At which share of Se replaced by Te does the lattice parameter a of GeSnSe2 (single layer) reach 4.105 Å, within 0.010 Å? This is determined here through PBE calculations in the unnamed code. Only the settings 0, 25, 50, 75 and 100 % are accessible to the calculations.

The run at 75 % returns 4.346 Å. The value exceeds the target, and one run alone does not indicate the direction of change. A second run at 50 % yields 4.287 Å. The change was in the right direction but insufficient. Continuing to 0 % yields 4.105 Å. With 4.105 Å at 0 %, the requirement is satisfied. In all, three runs were made.